Target band gap of FeSeS (Pmn2_1) and the corresponding biaxial strain in the (100) plane

Calculations with PBEsol in GPAW were used to find the biaxial strain in the (100) plane at which FeSeS (Pmn2_1) attains a band gap of 0.759 eV, within 0.020 eV. Calculations can be performed only at the following settings: -2.4, -1.2, 0, +1.2 and +2.4 %.

The search was begun at +1.2 %, where 0.450 eV was obtained. As the value was too low and the direction of change was not yet known, a second run was made at 0 %. It gave 0.551 eV. A straight line through the last two runs reaches the target at about -2.5 %. The nearest available setting, -2.4 %, gave 0.759 eV. The target of 0.759 eV was thus met within the tolerance, and no further runs were made.

In the following table, each run is listed in the order of its execution.

| strain (%) | band gap (eV) |
|---|---|
| 1.2 | 0.450 |
| 0 | 0.551 |
| -2.4 | 0.759 |